### Share of S replaced by Se and the volume per atom of PtS (rock salt)

This search determines the share of S replaced by Se that brings the volume per atom of PtS (rock salt) to 15.8 Å³ (tolerance 0.1 Å³). Each run is an r2SCAN calculation in VASP. Runs are available only at 0, 25, 50, 75 and 100 %.

We begin at 50 % and obtain 17.0 Å³. The result is above the target. To learn the direction, a run at 100 % follows, which gives 18.1 Å³.

That moved away from the target. The search turns to the other side, at 0 %, giving 15.8 Å³. The search is complete after three runs, since this value is within the tolerance.

The table below lists all runs described above in the order in which they were made.

| share replaced (%) | volume per atom (Å³) |
|---|---|
| 50 | 17.0 |
| 100 | 18.1 |
| 0 | 15.8 |